Using r2SCAN in the unnamed plane-wave code, we calculate the maximum zone-centre phonon frequency without LO shift of candidates from a set of 12 crystals of space group P6_3/mmc, one at a time, until one lies within 20.0 cm⁻¹ of 541.9 cm⁻¹. From earlier calculations we already know the volume per atom of every candidate. The values are collected here:

```
candidate  volume per atom (Å³)
Ta4SiC3                    12.4
Na3Sb                      29.1
SrCuSb                     26.1
InCuO2                     13.7
GaCuO2                     10.9
Nb2PC                      13.7
Zr2MoC                     16.4
Hf2SN2                     14.2
MgO                        11.0
Rb3As                      43.0
TaCr2                      13.7
AlCuO2                      9.9
```

We can use a trend from earlier results here. For crystals of space group P6_3/mmc, those with a larger volume per atom mostly have a lower maximum zone-centre phonon frequency without LO shift. Our first candidate, Rb3As, gives a maximum zone-centre phonon frequency without LO shift of 101.8 cm⁻¹. That is too low, so we move to a crystal with a smaller volume per atom: SrCuSb, at 26.1 Å³. It gives 183.2 cm⁻¹. We are below the target. The next crystal, MgO, has a smaller volume per atom (11.0 Å³) and gives 554.3 cm⁻¹. Its value is close enough to 541.9 cm⁻¹, which makes it the crystal we wanted. The search took three runs.